For InAlSb2 (Pmn2_1), the maximum zone-centre phonon frequency without LO shift is to be brought to 268 cm⁻¹, within 1 cm⁻¹, by varying the biaxial strain in the (100) plane. Calculations with SevenNet-l3i5 in SevenNet 0.13.0 supply the values. Calculations are available only at -1.5, -0.75, 0, +0.75 and +1.5 %.

The first run, at 0 %, gives 262 cm⁻¹. This is too low, and one run does not show which direction to take. A second run at −0.75 % gives 269 cm⁻¹. This is within the tolerance, and the search ends. Interpolation between the runs gives about −0.643 % for a value of exactly 268 cm⁻¹.